The density of Hf3Ti3Al2Ni (Amm2) should reach 6.679 g/cm³, within 0.100 g/cm³. The share of Hf replaced by Zr needed for this is found from LDA calculations in SIESTA. Calculations are available only at the following settings: 0, 33.3, 66.7 and 100 %.

At 0 %, the first run yields 8.644 g/cm³. A value that is too high at an extreme setting leaves one direction open. The search moves to 66.7 %, which gives 6.633 g/cm³. The result meets the target of 6.679 g/cm³ within the tolerance, so no further run is needed. The search took two runs.